**Locating a desired band gap among crystals of space group R3m**

Here the aim was a band gap of 1.0 eV, within 0.1 eV, among 10 crystals of space group R3m. Each candidate was calculated in turn at the PW91 level in Quantum ESPRESSO. Structural relaxation had been carried out beforehand with PBEsol. The mean atomic mass of each candidate is already known and listed below.

| candidate | mean atomic mass (u) |
|---|---|
| In7Sb4P3 | 98.84 |
| MgCdSeS | 61.94 |
| HfNbCN | 74.35 |
| InBSbP | 69.59 |
| Al2AsP | 39.96 |
| Ti2Pt2SiGe | 97.77 |
| AlInAsP | 61.92 |
| InAuP2 | 93.43 |
| Ga2AsP | 61.34 |
| In2AsP | 83.88 |

For crystals of space group R3m, earlier results indicate that the band gap is mostly smaller where the mean atomic mass is higher. This served as a guide in the search.

For InBSbP, the first candidate, the calculated band gap is 0.5 eV. The result falls short of the target. Moving to a lower mean atomic mass, we calculated Al2AsP (39.96 u) and obtained 1.3 eV. Next, Ga2AsP was chosen for its higher mean atomic mass of 61.34 u, since the previous value was too high. It yields 1.0 eV. The search among crystals stopped here, with the sought crystal identified after three runs.